**Screening the formation energy of crystals of space group Cm**

The question is which of 12 crystals of space group Cm has a formation energy of -0.39 eV/atom, within 0.08 eV/atom. The formation energy is calculated with PBE+D3(BJ) in CP2K 2026.2, one candidate at a time. The following table collects the volume per atom of each candidate from earlier calculations.

| candidate | volume per atom (Å³) |
|---|---|
| SrCaSnPbO6 | 14.0 |
| Zn3CdTe2SeS | 26.2 |
| Li3PSeS3 | 19.3 |
| AlGa2In9As12 | 27.3 |
| MgZn2CdSe4 | 25.2 |
| MgZn2CdTe4 | 31.3 |
| ZnSiO3 | 10.1 |
| As2P5I3 | 26.7 |
| MgZn2CdO4 | 13.3 |
| MgZn2CdS4 | 21.8 |
| GaIn3Te2Se2 | 31.5 |
| Ga3BSbAs3 | 21.9 |

Within crystals of space group Cm, those with a larger volume per atom have mostly shown a higher formation energy in earlier results, and the selection follows this rule.

For SrCaSnPbO6, the first candidate, the result is -2.02 eV/atom. The next candidate, MgZn2CdTe4, has a larger volume per atom of 31.3 Å³, chosen because the last result was too low. Its result is -0.55 eV/atom. The value is too low, which points to a larger volume per atom. The next candidate, GaIn3Te2Se2 at 31.5 Å³, gives -0.43 eV/atom. This is the crystal that matches -0.39 eV/atom, found after three runs.